At which pressure does the density of CsBr (zinc blende) reach 3.43 g/cm³, within 0.20 g/cm³? We answer this with r2SCAN calculations in the unnamed plane-wave code. No setting other than -1, 0, 1.8, 4.2, 9, 18, 30, 45 and 60 GPa can be sampled.

The first run, at 45 GPa, gives 6.12 g/cm³.

18 GPa is chosen next because the value is too high and pressure raises the density. This run gives 4.71 g/cm³.

Linear estimation from the two latest runs gives about −6.5 GPa. The nearest available setting is −1 GPa, which returns 2.04 g/cm³.

A straight line through the last two runs reaches the target at about 8.9 GPa. The nearest available setting, 9 GPa, gives 3.99 g/cm³.

From a straight line through the last two runs, the target lies near 6.1 GPa. Running at the nearest setting, 4.2 GPa, yields 3.45 g/cm³.

This lies within the tolerance, and the search ends after five runs.